The aim is to identify, among 14 crystals of space group Pmmm, a crystal whose density of states near the Fermi level is 0.55 states/eV per atom within 0.03 states/eV per atom. Candidates are calculated sequentially with PBE, using VASP. Earlier calculations give the following values of volume per atom for the candidates.

| candidate | volume per atom (Å³) |
|---|---|
| CaCuTeO | 23.219 |
| Ti3VSi2Ge2 | 15.052 |
| Ni5Pt | 11.804 |
| Li2Al3Ga | 17.766 |
| Fe3Ni4Hg | 12.478 |
| Ni3Pt3Si2 | 12.924 |
| TiTaSiGe | 15.948 |
| TaCoRhRu | 13.910 |
| Ga2Co3Ag3 | 14.562 |
| V4Si3Ge | 13.390 |
| MnCoNiPd | 12.700 |
| Ta3NbP4 | 16.257 |
| MnFePd2 | 14.471 |
| HfTaV2Si4 | 14.942 |

Earlier results for crystals of space group Pmmm show that those with a larger volume per atom mostly have a lower density of states near the Fermi level. This guides the choice of candidates.

Starting with Ti3VSi2Ge2, the calculated density of states near the Fermi level is 0.68 states/eV per atom.

Since the value exceeds the target, the search moves to a larger volume per atom and takes Ta3NbP4 (16.257 Å³). Its result is 0.65 states/eV per atom.

The result is too high. The next candidate therefore has a larger volume per atom: Li2Al3Ga, at 17.766 Å³, which gives 0.37 states/eV per atom.

The volume per atom of the wanted crystal is expected to lie between 16.257 Å³ and 17.766 Å³, according to the results to date and the rule that guided the search. No untried candidate falls within these bounds, so the search ends here. The closest value, 0.65 states/eV per atom, was obtained for Ta3NbP4.